# Reaching a wanted uniaxial stress in BN (Fmm2) by adjusting the strain along [100] under uniaxial stress

Using GFN1-xTB in tblite, we search for the strain along [100] under uniaxial stress at which the uniaxial stress of BN (Fmm2) equals -10.5 GPa to within 2.0 GPa. The only settings at which we can run the calculation are -2.4, -1.2, +1.2 and +2.4 %.

At -2.4 %, the first calculation gives a value of -19.3 GPa. So far the result is too low. Physics tells us that more stretching needs more tensile stress, and following that hint we move to -1.2 %, where the value comes out at -9.4 GPa. That falls within the tolerance, so no further runs are needed, and the search is complete after two runs. Between the runs, interpolation puts the point of exactly -10.5 GPa near -1.33 %.